At what share of In replaced by Ga does the volume per atom of InAs (zinc blende) come to 24.8 Å³ (within 0.3 Å³)? To find out, we ran PBE+D3 calculations in GPAW. Runs can only be done at the following settings: 0, 25, 50, 75 and 100 %.

The first run, at 50 %, gives 26.0 Å³. That is too high, and from one run we cannot tell which way to go, so the second run is at 75 %. It gives 24.8 Å³. With that, the result is inside the tolerance and no further runs are needed.